**Which of the crystals that contain niobium has the wanted maximum zone-centre phonon frequency without LO shift**

SevenNet-l3i5 calculations in SevenNet 0.13.0 are used to find, among 9 crystals that contain niobium, one with a maximum zone-centre phonon frequency without LO shift of 589.74 cm⁻¹. A result within 20.00 cm⁻¹ counts as a match. Candidates are calculated one by one.

The mean atomic mass of each candidate is already known and listed below.

```json
[
  {"candidate": "NbAs (I4_1md)", "mean atomic mass (u)": 84},
  {"candidate": "Nb3V3As2 (R32)", "mean atomic mass (u)": 73},
  {"candidate": "Li2TaNbO6 (R-3)", "mean atomic mass (u)": 38},
  {"candidate": "ScNbO4 (P-4m2)", "mean atomic mass (u)": 34},
  {"candidate": "ZrTi2NbO8 (C222)", "mean atomic mass (u)": 34},
  {"candidate": "TaNb3As2P2 (Pmm2)", "mean atomic mass (u)": 84},
  {"candidate": "Hf3NbS8 (I-42m)", "mean atomic mass (u)": 74},
  {"candidate": "TiNb3Ru5W (Pm)", "mean atomic mass (u)": 102},
  {"candidate": "Nb5Al2C3 (R-3m)", "mean atomic mass (u)": 55}
]
```

The choice is guided by earlier results for crystals that contain niobium. In these, a higher mean atomic mass mostly comes with a lower maximum zone-centre phonon frequency without LO shift.

Starting with ScNbO4 gives 628.18 cm⁻¹.

This is too high. A crystal with a higher mean atomic mass is next: Nb5Al2C3, with 55 u. It gives 600.42 cm⁻¹.

This crystal is the match. The search took two runs.